Goal: a volume per atom of 10.674 Å³ for Al2GaN3 (I-4m2), within 0.020 Å³, by adjusting the biaxial strain in the (001) plane. All runs use PET-OMat-S+D3(BJ) in UPET 0.3.1. In this workflow I am limited to the settings -3, -2, -1 and 0 %.

The run at 0 % comes first and gives 10.781 Å³.
The value so far is too high. Since stretching a crystal usually gives it more volume, I moved to -2 %, which gave 10.560 Å³.
A linear estimate from the last two runs puts the target near -1.0 %, so I run at -1 %, the closest setting available. It gives 10.673 Å³.
With that, the target is met and no further runs are needed.

The following table gives the complete sequence of runs, in the order I ran them.

\begin{tabular}{lr}
\hline
strain (\%) & volume per atom (Å³) \\
\hline
0 & 10.781 \\
-2 & 10.560 \\
-1 & 10.673 \\
\hline
\end{tabular}